For Ga3InTe4 (P3m1), the biaxial strain in the (0001) plane is varied until the mean nearest-neighbour distance lies within 0.0010 Å of 2.5916 Å. The mean nearest-neighbour distance at each setting is calculated with LDA in SIESTA. Runs are available only at -2, -1, 0, +1 and +2 %.

The first run, at 0 %, gives 2.6013 Å.
Because stretching a crystal usually moves its atoms apart, a value that is too high calls for a move toward -2 %. That run gives 2.5880 Å.
A linear estimate from the last two runs puts the target near -1.5 %. The closest setting available is -1 %, and it yields 2.5945 Å.
Neither -2 % nor -1 % gives a result within the tolerance, although the target of 2.5916 Å falls between them. These are neighbouring settings, so no other choice remains. The closest result is 2.5945 Å, for -1 %, and a straight line between the two points reaches the target at about -1.4 %.